Screening crystals that contain gold for a target mean nearest-neighbour distance

Which of 8 crystals that contain gold has a mean nearest-neighbour distance of 1.86 Å, within 0.01 Å? Candidates are calculated one at a time with r2SCAN in the unnamed plane-wave code. Known mean atomic mass for all candidates:

| candidate | mean atomic mass (u) |
|---|---|
| Au3Pt2 (R-3m) | 196.21 |
| AgAuRe2O8 (I-4) | 67.10 |
| Au2PdSn (P-6m2) | 154.77 |
| SrGa2Au3 (P6/mmm) | 136.33 |
| Ti3Au (Cu3Au type) | 85.14 |
| Cu2AuPdSn2 (I4mm) | 111.32 |
| Au2Pd (I4/mmm) | 166.79 |
| AgAu7 (Pmmm) | 185.83 |

Among crystals that contain gold, earlier results show that a higher mean atomic mass mostly goes with a larger mean nearest-neighbour distance. This guides the choice of candidates.

The search starts with Cu2AuPdSn2, whose mean nearest-neighbour distance comes out as 2.67 Å.

This is too high, so the next candidate has a lower mean atomic mass: AgAuRe2O8, with 67.10 u. It gives 1.86 Å.

With this crystal the target 1.86 Å is met, and the search ends after two runs.